# A search over shear strain between [100] and [010] for a chosen maximum zone-centre phonon frequency without LO shift of Cu3PSe2S2 (C2)

The aim was to find the shear strain between [100] and [010] at which the maximum zone-centre phonon frequency without LO shift of Cu3PSe2S2 (C2) reached 429.8 cm⁻¹, within 0.3 cm⁻¹. This was done with PBEsol calculations in the unnamed plane-wave code. Runs could be performed only at 0, +2.25, +4.5 and +6.75 %.

Starting at 0 %, the first result was 428.9 cm⁻¹. At the outermost setting the value was too low. This left the settings on one side only, and of these +2.25 % was taken next. It gave 430.6 cm⁻¹. For 0 % and +2.25 %, two neighbouring settings, the results enclosed the target of 429.8 cm⁻¹ without either coming within the tolerance. I therefore recorded +2.25 % as the closest, with 430.6 cm⁻¹. Along a straight line between the two results, the target was reached at about +1.2 %.